### Selection of a crystal with a target mean nearest-neighbour distance from crystals that contain zinc

The target is a mean nearest-neighbour distance of 2.44 Å, within 0.02 Å, among 12 crystals that contain zinc. The mean nearest-neighbour distance is obtained for one candidate at a time from PET-OMAD-S calculations in UPET. The mean atomic mass of each candidate is already known and is listed below.

```
candidate	structure	mean atomic mass (u)
Zn3CdCu4Ag4	Pmm2	82.85
Zn3GaN4	P-43m	40.24
MgZn2Te3	I-4m2	89.64
MgZn2N2	P-3m1	36.62
ZnIn2S4	spinel	60.47
Cu2ZnSnS4	I-4	54.93
Zn2PdPt	Cmcm	108.06
Zn5Se3S2	I-4m2	62.79
ZnSn2Te3	P-3m1	114.27
ZnBeCdTe3	Cc	94.93
LiZnSb	P6_3mc	64.69
Zn4Te3Se	R3m	90.41
```

For crystals that contain zinc, earlier results indicate that the mean nearest-neighbour distance is mostly larger where the mean atomic mass is higher. The choice of the next candidate follows this.

Starting with MgZn2N2, the calculation gives a mean nearest-neighbour distance of 2.08 Å. This is too low, so a crystal with a higher mean atomic mass is taken next: LiZnSb, whose mean atomic mass is 64.69 u. It gives 2.70 Å. A straight line through the last two results puts the target at a mean atomic mass of about 52.92 u. Cu2ZnSnS4 comes nearest among those left, at 54.93 u. It gives 2.30 Å. A straight line through the last two results puts the target at a mean atomic mass of about 58.35 u. Of those left, ZnIn2S4 comes nearest (60.47 u), and it gives 2.43 Å. This crystal is the one looked for, and no further candidates need to be examined.